Which of 13 crystals of four elements has a shear modulus of 67 GPa, within 4 GPa? The shear modulus is calculated one candidate at a time with PBEsol in the unnamed code. Earlier calculations provide the volume per atom for all candidates. They are listed here.

```
candidate    structure  volume per atom (Å³)
LuTaSi2O8        I-4m2                  10.8
MgZnSeS           P3m1                  22.5
TiPtSiGe        Pmn2_1                  15.7
Ga4BSb2As3         R3m                  22.8
SrCaMg4Sb4        P2/m                  28.7
NaScZn4N4         P2/m                  11.2
Cd3HgTe2Se2       P3m1                  31.2
Na2Al2SeS3          C2                  23.1
AlGaSbP             Pm                  24.3
Mn6AlAgC2       P4/mmm                  11.1
MgZr2IN3        P4/mmm                  15.2
SiGeSn6O16        Immm                  11.2
ZrHf2VN4          P3m1                  10.8
```

For crystals of four elements, a larger volume per atom mostly goes with a lower shear modulus. The choice of candidate follows this.

A first calculation on LuTaSi2O8 gives 104 GPa. Too high. Next is TiPtSiGe, whose volume per atom is larger at 15.7 Å³. The result is 67 GPa. This crystal is the one that was looked for.